This section searches 12 crystals of three elements for one with an effective electron mass of 0.524 mₑ within 0.010 mₑ. Each candidate's effective electron mass is calculated in turn with LDA, using CP2K 2026.2. The candidates and their minimum direct gap, as obtained in earlier calculations, are tabulated below.

| candidate | structure | minimum direct gap (eV) |
|---|---|---|
| ZnPbSe2 | P3m1 | 1.16 |
| MgSnO2 | Aem2 | 1.76 |
| ZnCd3Se4 | Pm | 0.50 |
| Al3InO6 | R-3 | 3.99 |
| SiGeO4 | F-43m | 4.79 |
| Al2GaP3 | P3m1 | 2.03 |
| Na2ZnSe2 | Ibam | 1.84 |
| GaInSe2 | P-3m1 | 0.34 |
| MgZnSe2 | P3m1 | 1.46 |
| CaZn2P2 | P-3m1 | 0.99 |
| Zr2SN2 | P6_3/mmc | 1.56 |
| B2SbAs | R3m | 1.70 |

For crystals of three elements, previous results indicate that the effective electron mass is mostly larger where the minimum direct gap is larger, and the search makes use of this.

A first calculation, for Al3InO6, returns 0.386 mₑ.

Since the result is below the target, SiGeO4 is chosen next for its larger minimum direct gap of 4.79 eV. Its result is 0.526 mₑ.

This crystal is therefore the one being looked for.